At which strain along [010] under uniaxial stress does the minimum direct gap of BaTiO3 (Amm2) come to 5.0 eV, within 0.1 eV? Calculations with G0W0@PBE, run in ABINIT, are used to settle this. Structural relaxation was carried out earlier with PBE, and the relaxed structures served as input for these calculations. Calculations are limited to a fixed set of settings, namely 0, +1, +2 and +3 %.

The search begins at 0 %, where the calculation gives 4.6 eV. With the starting setting at the edge of what is available and its result below the target, the search can only proceed in one direction. It moves to +2 %, where the calculation returns 4.8 eV. The direction of the last step was right but its size was too small, so +3 % is tried next and gives 5.0 eV. Since the result falls inside the tolerance, the search is complete after three runs.